**Which share of In replaced by Al gives In2O3 (Pbcn) the wanted lattice parameter b**

Using VASP 6.6.1 with PBEsol, runs for In2O3 (Pbcn) at different values of share of In replaced by Al are made until the lattice parameter b comes within 0.020 Å of 4.949 Å. Available settings for the runs: 0, 12.5, 62.5, 75 and 100 %, and no others.

Run 1, at 62.5 %, comes out at 5.018 Å. Above target so far. To find out which way to go, the next run is at 0 % and gives 5.528 Å. Drawing a straight line through the two latest results puts the target at about 71 %, so 75 % is used as the nearest available setting. Result: 4.960 Å. Close enough to 4.949 Å. Done after three runs.

For reference, here are the runs above in the sequence they were carried out.

```
share replaced (%)  b (Å)
62.5                5.018
0                   5.528
75                  4.960
```